Choosing strain along [0001] under uniaxial stress to set the uniaxial stress of TaNbCN (P3m1)

The aim is to find the strain along [0001] under uniaxial stress at which TaNbCN (P3m1) has a uniaxial stress of −7.49 GPa, to within 2.00 GPa. I use PET-OMat-S in UPET 0.3.1. I can run calculations only at the following settings: -2.4, -1.2, +1.2 and +2.4 %.

At −2.4 %, the result is −17.29 GPa.
So far the result is too low. Because more stretching needs more tensile stress, the next run used −1.2 %. It gives −8.17 GPa.
The value is close enough to −7.49 GPa, so I end the search after two runs.